## GaAlP2 (Pm): locating the share of Al replaced by In that yields a chosen lattice parameter a

Using MACE-MPA-0 in MACE, runs on GaAlP2 (Pm) are made at several values of share of Al replaced by In until the lattice parameter a comes to 7.97 Å, within 0.02 Å. No settings other than 0, 25, 50, 75 and 100 % could be computed in this series.

The initial run at 0 % returned 7.78 Å.

Because the first run was made at the extreme setting and its result was too low, the search can proceed in one direction only. The run at 50 % followed and gave 7.96 Å.

This result falls within the accepted tolerance around the target of 7.97 Å. No further setting was tested.